The aim is to find the pressure at which Na2Se (antifluorite) has an isotopically pure lattice thermal conductivity at 300 K of 6.71 W/(m K), to within 0.20 W/(m K). Each run uses PET-OMat-S in UPET. Calculations are available only at 0, 1, 2 and 3 GPa.

A first calculation at 0 GPa yields 3.46 W/(m K). A value too low at the extreme setting leaves settings on one side only. Of these, 1 GPa comes next. Its result is 4.72 W/(m K). A straight line through the last two runs reaches the target at about 2.6 GPa. The nearest available setting is 3 GPa, which gives 6.72 W/(m K). The search ends here, after three runs. The result is within the tolerance.